**Finding the share of Nb replaced by Mo for a target volume per atom in Ta2Nb2C3 (R3m)**

The question is at which share of Nb replaced by Mo the volume per atom of Ta2Nb2C3 (R3m) reaches 12.081 Å³, within 0.030 Å³. Calculations with r2SCAN in the unnamed code answer it. Calculations are available only at 0, 25, 50, 75 and 100 %.

A first calculation at 75 % yields 11.913 Å³. This value is too low. One run does not show which way to go. A second run is therefore made at 100 %. It gives 11.792 Å³. A straight line through the two latest runs suggests about 40 %. The run is made at 50 %, the closest available setting. It gives 12.089 Å³. That meets the target of 12.081 Å³. No further runs are needed.